At what biaxial strain in the (10-10) plane does AlN (P6_3/mmc) arrive at a density of 3.473 g/cm³, give or take 0.005 g/cm³? The search below answers this with SevenNet-l3i5 calculations in SevenNet 0.13.0. Runs are available at -1.5, -0.75, 0, +0.75 and +1.5 % and at no other settings.

A first calculation at 0 % yields 3.448 g/cm³. So far the result is too low. Physics offers a guide here: stretching a crystal usually lowers its density. Following that hint, the next run uses -1.5 % and yields 3.504 g/cm³. A linear estimate from the last two runs points to roughly -0.67 %, so the next run uses the nearest available setting, -0.75 %, and yields 3.476 g/cm³. The result sits close enough to the target to count as a hit, and the search finishes after three runs.